At which pressure does the mean nearest-neighbour distance of ZrB2 (P6/mmm) come to 2.0802 Å, within 0.0010 Å? Calculations with RPBE in VASP answer this. The set of permitted settings is 0, 2.5, 5 and 10 GPa. Runs outside this set are not possible.

A first calculation at 5 GPa returns 2.0659 Å. The current value is too low. Since pressure usually brings the atoms closer together, the next run uses 2.5 GPa. It gives 2.0728 Å. A straight line through the last two runs reaches the target at about -0.2 GPa. The nearest available setting is 0 GPa, which gives 2.0799 Å. The result meets the target of 2.0802 Å within tolerance. The search ends after three runs.